The aim was to find the biaxial strain in the (001) plane for which NaTaO3 (cubic perovskite) has a mean nearest-neighbour distance of 2.123 Å, to a tolerance of 0.001 Å. Calculations were carried out with LDA in SIESTA 5.4.2. Runs are available at 0, +1, +2 and +3 % and at no other settings.

The search started at 0 %, where the value obtained was 2.119 Å.

It is known that stretching a crystal usually moves its atoms apart. With the current value too low, the search moved to +1 %, where the result was 2.126 Å. Although the target of 2.123 Å is bracketed by the results for 0 % and +1 %, two neighbouring settings, neither lies within the tolerance, so the search stops without a match. The closest result is 2.126 Å, obtained with +1 %. Interpolating linearly, the target would be reached at roughly +0.6 %.